## Selecting from crystals of three elements by band gap

Among 8 crystals of three elements, one with a band gap of 1.349 eV, within 0.100 eV, is sought. Candidates are calculated one at a time with revPBE+D3(BJ) in Quantum ESPRESSO 7.5. Relaxation of the structures was done separately, with PBEsol. The mean atomic mass of each candidate is already known:

<table>
<tr><th>candidate</th><th>mean atomic mass (u)</th></tr>
<tr><td>Al4Sb3As (P-43m)</td><td>68.52</td></tr>
<tr><td>SiGeO4 (P2_1/c)</td><td>27.45</td></tr>
<tr><td>Ba2ZnO3 (C2/c)</td><td>64.67</td></tr>
<tr><td>In4Sb3As (P-43m)</td><td>112.44</td></tr>
<tr><td>NaAgO (I4/mmm)</td><td>48.95</td></tr>
<tr><td>Si2N2O (Cmc2_1)</td><td>20.04</td></tr>
<tr><td>AlIn5N6 (Cm)</td><td>57.09</td></tr>
<tr><td>Au3AsS3 (R3c)</td><td>108.86</td></tr>
</table>

In earlier results for crystals of three elements, mean atomic mass and band gap mostly move in opposite directions, a higher mean atomic mass coming with lower values of band gap. The next candidate is chosen accordingly.

For In4Sb3As, the first candidate, the band gap is 0.000 eV.

The value is too low, so Al4Sb3As is tried next for its lower mean atomic mass of 68.52 u. It gives 0.841 eV.

A straight line through the last two results puts the target at a mean atomic mass of about 41.99 u. Of the crystals left, NaAgO comes nearest (48.95 u), and it gives 1.427 eV.

This crystal is the one looked for, found after three runs.